For NbVO4 (Cmmm), the biaxial strain in the (001) plane is sought at which the maximum atomic spin moment equals 1.21 μB to within 0.01 μB. The runs were made in VASP 6.6.1 with PBEsol. For this question, results can be obtained at 0, +0.75, +1.5 and +2.25 % only.

A first run was made at +1.5 %, giving 1.24 μB.

This value is too high, and from a single run the direction of the correction cannot be told, so a second run was made at +2.25 %. It gave 1.17 μB. The target of 1.21 μB lies between the results for +1.5 % and +2.25 %, which are neighbouring settings, but neither result is within the tolerance. The closest result, 1.24 μB, is obtained with +1.5 %. A straight line between the two results reaches the target at about +1.82 %.